**Share of Ge replaced by Si needed for a target mean nearest-neighbour distance of ZrGe2 (Cmcm)**

Aim: find the share of Ge replaced by Si at which the mean nearest-neighbour distance of ZrGe2 (Cmcm) reaches 2.611 Å, within 0.005 Å. Calculations with PW91 in SIESTA answer this. Only the settings 0, 25, 62.5, 75 and 100 % can be computed.

The search starts at 62.5 %. The result is 2.625 Å. Above the target. One point gives no direction. Second run at 75 %: 2.612 Å. This matches 2.611 Å within the tolerance. The search stops after two runs.